# Tuning the volume per atom of TiC (rock salt) by biaxial strain in the (110) plane

TiC (rock salt), volume per atom. Want 10.132 Å³, within 0.020 Å³. Will scan biaxial strain in the (110) plane. PBEsol calculations in the unnamed plane-wave code. The available settings are -0.8, 0, +0.8 and +1.6 %. Nothing in between can be run.

Started at 0 %. Result: 9.891 Å³.
The result is too low. From physics, stretching a crystal usually gives it more volume. So the search goes to +0.8 %. It gives 10.004 Å³.
By a straight line through the last two points, the target lies at about +1.71 %. The run at +1.6 %, the closest setting available, gives 10.120 Å³.
This meets the target of 10.132 Å³. Done after three runs.